For BeS (zinc blende), the pressure depends on the biaxial strain in the plane normal to [001]. The aim is a pressure of 3.94 GPa, within 0.30 GPa. We calculate it with PBEsol in the unnamed plane-wave code. The choice of setting is limited. A run can be made at -3, -2.5, -1.5, -1, -0.5, +0.5, +1, +1.5, +2 and +2.5 % only.

A first calculation at +0.5 % yields -0.57 GPa.

The current value is too low. We recall that stretching a crystal lowers the pressure in it. This points to -3 % as the next setting, and the calculation gives 3.86 GPa.

This is within the tolerance. No further run is needed.